# Finding the strain along [001] under uniaxial stress that gives PbTiO3 (P4mm) the wanted static permittivity

The aim is to find the strain along [001] under uniaxial stress at which PbTiO3 (P4mm) reaches a static permittivity of 33.99, to within 0.20. We use PBE calculations, run in VASP 6.6.1. The settings we can compute are limited to -2.25, -1.5, -0.75 and 0 %.

To begin with, we calculate at 0 % and get 32.90. A first run at the outermost setting gave a value that was too low. The only way to go from there is toward the other end, so we tried -1.5 % next and got 35.05.

Drawing a straight line through the last two results puts the target at about -0.76 %. We run at -0.75 %, the closest setting available, and get 33.88. That is inside the tolerance for a target of 33.99, so we stop after three runs.